**The lattice parameter b of LiFeS2O8 (C2/m) as a function of pressure**

The question here: at what pressure does the lattice parameter b of LiFeS2O8 (C2/m) reach 5.20 Å, within 0.01 Å? We answer it with PBEsol calculations in Quantum ESPRESSO 7.5. Keep in mind that the runs are limited to 0, 2, 4 and 6 GPa.

Starting at 4 GPa, we obtain 5.17 Å. The current value is too low. From physics, pressure usually shortens the lattice parameters, so the search moves on to 0 GPa. The result is 5.20 Å. This lands close enough to 5.20 Å, and we stop.